One at a time, 9 crystals of space group I4/mmm are examined with rev-vdW-DF2 in VASP to find a crystal whose density comes to 3.90 g/cm³, within 0.30 g/cm³. The candidates are listed below together with their mean atomic mass, which is known beforehand.

\begin{tabular}{lr}
\hline
candidate & mean atomic mass (u) \\
\hline
InCl & 75.1 \\
AuF & 108.0 \\
Cd2Pd & 110.4 \\
HgI & 163.7 \\
TaNiGe2 & 96.2 \\
MoN & 55.0 \\
Ca2CuCl2O2 & 35.2 \\
Ni3CuO4 & 38.0 \\
NiO & 37.3 \\
\hline
\end{tabular}

Previous results for crystals of space group I4/mmm reveal that the mean atomic mass and the density tend to rise together, those with a higher mean atomic mass mostly having a higher density. This helps to narrow the search.

The first candidate is TaNiGe2, whose density comes out as 10.74 g/cm³. The result exceeds the target, and the search turns to a lower mean atomic mass. The choice is Ca2CuCl2O2, at 35.2 u, which yields 3.68 g/cm³. With this value close to 3.90 g/cm³, the search has found its crystal after two runs.